Which of 12 films that contain molybdenum has a work function of 4.19 eV, to within 0.03 eV? We calculate the work function for one candidate at a time, using PBE in VASP. For each candidate, the mean nearest-neighbour distance has been calculated before, and we gather these values in the table below.

| candidate | crystal structure | film | mean nearest-neighbour distance (Å) |
|---|---|---|---|
| TiMoC(100) | I-4m2 | 4.3 Å | 2.06 |
| NbMoN2(11-20) | P-6m2 | 8.9 Å | 2.10 |
| Mo3P2N(11-20) | – | 10 Å, N at the surface | 2.26 |
| MoSO(110) | half-Heusler | 7.8 Å | 2.07 |
| W3Mo2(100) | C2/m | 19.5 Å | 2.68 |
| TiMo3N2(100) | Imm2 | 4.2 Å | 2.08 |
| TiMoN(100) | I-4m2 | 4.2 Å | 2.03 |
| WMoC(010) | P2_12_12 | 7.8 Å | 2.09 |
| TaWMo(010) | Cmmm | 13.5 Å | 2.72 |
| MoSi2(0001) | P6_222 | 4.4 Å | 2.51 |
| WMoSi4(010) | Cmmm | 15.7 Å | 2.57 |
| Nb2WMo2(010) | Fmm2 | 4.6 Å | 2.61 |

To guide the choice, we use what earlier results for films that contain molybdenum show, namely that a larger mean nearest-neighbour distance usually comes with a larger work function.

The first candidate is WMoSi4(010), and its work function comes out as 4.47 eV.

Since the result is too high, we choose Mo3P2N(11-20), whose mean nearest-neighbour distance of 2.26 Å is smaller. The calculation gives 4.00 eV.

This is too low, so we turn to a crystal with a larger mean nearest-neighbour distance: MoSi2(0001), whose mean nearest-neighbour distance is 2.51 Å. It gives 4.19 eV.

With this result the search ends, since the crystal matches the target of 4.19 eV.